# Locating the strain along [0001] under uniaxial stress at which MgCN2 (R-3m) reaches the wanted minimum direct gap

We look for the strain along [0001] under uniaxial stress that gives MgCN2 (R-3m) a minimum direct gap of 6.21 eV, to within 0.01 eV, using B3LYP in VASP. The structures come from an earlier relaxation with HSE06, a different method from the one used here. The setup allows runs at -3, -2, -1 and 0 % and at no other settings.

At 0 % the calculation returns 6.32 eV. Since the first run already uses an extreme setting and its value is too high, the search can only move one way. -2 % is next and gives 6.21 eV. Target reached: -2 % gives 6.21 eV. Total: two runs.